Runs with PET-OMAD-S in UPET 0.3.1 are used to find the share of Si replaced by Sn that brings the maximum zone-centre vibration frequency of Si (P6_3/mmc) to 316.70 cm⁻¹, within 10.00 cm⁻¹. The choice is limited to 0, 25, 50, 75 and 100 %, since runs are possible only there.

The search starts at 0 %, which gives 499.66 cm⁻¹. At the first setting, which lies at one end of those available, the value is too high. It follows that the next candidate is 25 %. This run gives 443.07 cm⁻¹.

A straight line through the last two runs reaches the target at about 81 %. The nearest available setting, 75 %, gives 311.14 cm⁻¹. This is within the tolerance, so the search ends after three runs.